Searching crystals that contain iron for a target net spin moment per atom

We screened 13 crystals that contain iron for a net spin moment per atom of 2.55 μB, within 0.07 μB, by calculating one candidate at a time with r2SCAN in VASP 6.6.1. Prior to these calculations, the structures were relaxed with PBEsol.

For each candidate, the density of states near the Fermi level had been obtained in earlier calculations. These values are shown below.

| candidate | DOS within 0.2 eV of the Fermi level (states/eV per atom) |
|---|---|
| MnFeCoSn (F-43m) | 1.03 |
| SrFeNO2 (P4/mmm) | 0.41 |
| FeCo (P2_1/m) | 0.57 |
| Fe2Ni4PdPt (Pmmm) | 0.60 |
| NdFeAsO (P4/nmm) | 1.61 |
| FePdTe2Se2 (P2/m) | 0.39 |
| MnFe2 (I4/mmm) | 1.16 |
| FeCoNiPt (P2/m) | 0.58 |
| Mn2Fe3 (C2/m) | 0.96 |
| SrFeSiO2 (P4/mmm) | 0.35 |
| Fe3Co2Ni (P-3m1) | 1.13 |
| FeNi3 (P2/m) | 0.84 |
| FeSiPb (Ima2) | 0.48 |

Candidates were chosen according to earlier findings for crystals that contain iron, in which a higher density of states near the Fermi level mostly accompanied a larger net spin moment per atom.

1. The first candidate was FeCo, with a calculated net spin moment per atom of 2.30 μB.
2. As the result was too low, Fe2Ni4PdPt followed, with a higher density of states near the Fermi level of 0.60 states/eV per atom. It gave 1.27 μB.
3. The calculation for Fe2Ni4PdPt departed from the rule of thumb and moved the result away from the target, showing that more than the density of states near the Fermi level mattered. We continued the search. To raise the result, we selected MnFe2, whose density of states near the Fermi level of 1.16 states/eV per atom was higher, and obtained 2.59 μB.

This value fell within the tolerance, so the crystal was accepted and the search was concluded.